# Which of the crystals that contain oxygen has the wanted band gap

This record follows a search through 9 crystals that contain oxygen for a band gap of 1.15 eV, within 0.10 eV. Each candidate is calculated in turn with LDA, using the unnamed plane-wave code. The atomic positions and cell shapes were taken from a prior relaxation with PBEsol. The mean atomic mass of each candidate is already known and is listed below.

\begin{tabular}{lrr}
\hline
candidate & structure & mean atomic mass (u) \\
\hline
SiO2 & Pbcn & 20.03 \\
AlRuBi2O6 & P4/mmm & 64.20 \\
Ba3BPO3 & P6\_3/mmc & 62.72 \\
Sr3V2O8 & R-3m & 37.90 \\
SrHfAl2O6 & R32 & 41.61 \\
GeO2 & Pbcn & 34.88 \\
MgZnO2 & R-3m & 30.42 \\
Sr2RuSnO6 & P4/mmm & 49.10 \\
SnO2 & Pbcn & 50.24 \\
\hline
\end{tabular}

In earlier results for crystals that contain oxygen, the band gap was mostly smaller when the mean atomic mass was higher. The next candidate is chosen with this in mind. We start with SiO2. Its band gap is 5.62 eV. Since the result exceeds the target, the next choice is SnO2, whose mean atomic mass of 50.24 u is higher. It yields 1.17 eV. The result for SnO2 is 1.17 eV, which meets the target of 1.15 eV after two runs.